Mean nearest-neighbour distance of HfNb4C5 (R-3m) as a function of biaxial strain in the (0001) plane

Target: a mean nearest-neighbour distance of 2.2735 Å (within 0.0020 Å) for HfNb4C5 (R-3m). The biaxial strain in the (0001) plane is varied and each setting is calculated with PBE in VASP. Calculations are available only at -1.2, 0, +1.2 and +2.4 %.

The first run, at 0 %, gives 2.2479 Å. So far the value is too low. It is known that stretching a crystal usually moves its atoms apart. Accordingly +2.4 % is tried next and yields 2.2728 Å. This satisfies the tolerance. No more settings are tried.